**Screening of crystals of space group R3m that contain nitrogen for a chosen mean nearest-neighbour distance**

Among 14 crystals of space group R3m that contain nitrogen, I searched for one whose mean nearest-neighbour distance is 1.9420 Å to within 0.0200 Å. Each candidate was calculated separately with PET-MAD-S 1.6 in UPET. The candidates and their known mean atomic mass are as follows.

| candidate | mean atomic mass (u) |
|---|---|
| AlIn4As2N3 | 68 |
| Ga4SbAs4N | 71 |
| MgSiN2 | 20 |
| YScAl2N4 | 30 |
| TiNbCN | 42 |
| Al4AsP2N | 32 |
| AlIn4Sb3N2 | 88 |
| BaSnNCl | 76 |
| Ge3N2 | 49 |
| Ga4AsP2N | 54 |
| Sc4GaN5 | 32 |
| YSc3InN5 | 41 |
| In4AsP2N | 76 |
| ZrHf2Ti2N5 | 61 |

Earlier results for crystals of space group R3m that contain nitrogen link the two properties: a higher mean atomic mass mostly means a larger mean nearest-neighbour distance. I pick the candidate accordingly. My first calculation was for In4AsP2N. It gave 2.4194 Å. Since the value exceeds the target, I took YScAl2N4, whose mean atomic mass is lower at 30 u. The result was 2.1679 Å. To bring the value down, I picked MgSiN2, with a lower mean atomic mass (20 u), and got 1.7798 Å. The search closes without a match. Judging by the guiding rule and what I have computed so far, the mean atomic mass of the wanted crystal should be between 20 u and 30 u. Among the candidates I have not yet tried, none lies in this window. The nearest value I obtained was MgSiN2's, at 1.7798 Å.